**Searching crystals of two elements for a chosen density**

The task is to find which of 13 crystals of two elements has a density of 9.02 g/cm³, to within 0.30 g/cm³. Calculations with SCAN+rVV10 in VASP give the density of one candidate at a time.

Each candidate's mean atomic mass is known in advance, as the following table shows.

```
candidate	structure	mean atomic mass (u)
CoPt	P4/mmm	127.01
NiO	CsCl type	37.35
FeNi	P4/mmm	57.27
Al5Ag	P4/mmm	40.46
CdS	P3_221	72.23
TiAg3	P6_3/mmc	92.87
NiSe	rock salt	68.83
ZrO2	P4_2/mnm	41.07
TiN	NiAs type	30.94
SnF3	Fm-3m	43.93
InN	zinc blende	64.41
TiS3	P2_1/m	36.01
HgTe	rock salt	164.09
```

Among crystals of two elements, a higher mean atomic mass mostly goes with a higher density, as earlier results show. The search uses this to pick candidates.

A calculation for InN, the first candidate, yields 6.89 g/cm³. The result falls short of the target. We turn to a crystal with a higher mean atomic mass, TiAg3 with 92.87 u, and obtain 9.14 g/cm³. This meets the target of 9.02 g/cm³, so this crystal is the one sought.